Selecting one of the crystals of space group I4/mmm by its maximum atomic spin moment

Target: a maximum atomic spin moment of 0.7 μB, within 0.1 μB. Candidates: 11 crystals of space group I4/mmm. Each is calculated with r2SCAN in the unnamed plane-wave code, one at a time. The geometries used here come from a prior PBEsol relaxation. The following table gives the density of states near the Fermi level of every candidate. The values come from earlier calculations.

| candidate | DOS within 0.2 eV of the Fermi level (states/eV per atom) |
|---|---|
| HoRu2Sn2 | 1.4 |
| Nb4CrN5 | 0.4 |
| SmMn2Si2 | 1.3 |
| HoFe2Sn2 | 0.9 |
| Co2NiMo2 | 0.8 |
| La2Co2Se2O3 | 0.2 |
| CrNi3 | 0.9 |
| CoCu2 | 0.7 |
| Sr2VO4 | 0.3 |
| FeNi3 | 0.8 |
| ThCo2Si2 | 0.6 |

In earlier results for crystals of space group I4/mmm, density of states near the Fermi level and maximum atomic spin moment mostly rise together. We pick candidates with this in mind. First candidate: CrNi3. Result: 2.0 μB. This is too high. A crystal with a lower density of states near the Fermi level is next: ThCo2Si2, with 0.6 states/eV per atom. It gives 0.7 μB. This meets the target of 0.7 μB. The search ends here.